## Tuning the mean nearest-neighbour distance of Ba3Al3SiGe2 (R32) by biaxial strain in the (0001) plane

The task is to locate the biaxial strain in the (0001) plane at which Ba3Al3SiGe2 (R32) reaches a mean nearest-neighbour distance of 2.94 Å, with a tolerance of 0.01 Å. Calculations were done with PET-MAD-S 1.6 in UPET 0.3.1. Runs are available only at 0, +1.5, +3 and +4.5 %.

First, at +3 %: 2.91 Å.
At this stage the value is too low. Given that stretching a crystal usually moves its atoms apart, +4.5 % is the setting to try. It returns 2.94 Å.
That is within tolerance of the target, so the search stops here.